**GaAs (zinc blende): setting the mean nearest-neighbour distance by way of the share of Ga replaced by In**

We want the share of Ga replaced by In at which GaAs (zinc blende) has a mean nearest-neighbour distance of 2.49 Å, give or take 0.01 Å. To find it we run PBEsol calculations with GPAW 26.7.0. Keep in mind, though, that runs are possible at 0, 25, 50, 75 and 100 % and nowhere in between.

Beginning at 50 %, the result is 2.52 Å. Too high, but one run alone doesn't show the direction, so we try 75 % next and get 2.54 Å.

We stepped the wrong way there. Going to 25 %, on the opposite side, gives 2.49 Å. That is within the tolerance of the target, so the search stops here.